Tuning the mean nearest-neighbour distance of Ti3N2O3 (Cm) by biaxial strain in the (010) plane

Calculations with r2SCAN in VASP are used to find the biaxial strain in the (010) plane at which the mean nearest-neighbour distance of Ti3N2O3 (Cm) comes to 1.9335 Å, to within 0.0005 Å. Calculations are available only at -1, -0.5, 0, +0.5 and +1 %.

Starting at 0 %, the calculation gives 1.9364 Å.

So far the result is too high. It is known that stretching a crystal usually moves its atoms apart. The search therefore moves to -0.5 %, and the result there is 1.9336 Å.

With this result inside the tolerance, the search is complete after two runs.